Tuning the linear thermal expansion coefficient at 300 K of Al (fcc) by pressure

This section reports on a search for the pressure at which Al (fcc) attains a linear thermal expansion coefficient at 300 K of 16.30 ×10⁻⁶/K, with a tolerance of 0.40 ×10⁻⁶/K. All runs use PBEsol in VASP. Runs are possible at 0, 2.5, 5 and 10 GPa and at no other settings.

The initial run was made at 0 GPa and produced 19.17 ×10⁻⁶/K. The first run used the setting at one end of the range, and its value came out too high. That leaves only the settings on one side, so 2.5 GPa is tried next. It gives 16.41 ×10⁻⁶/K. At 2.5 GPa, the result of 16.41 ×10⁻⁶/K lies within the tolerance, and the search was concluded after two runs.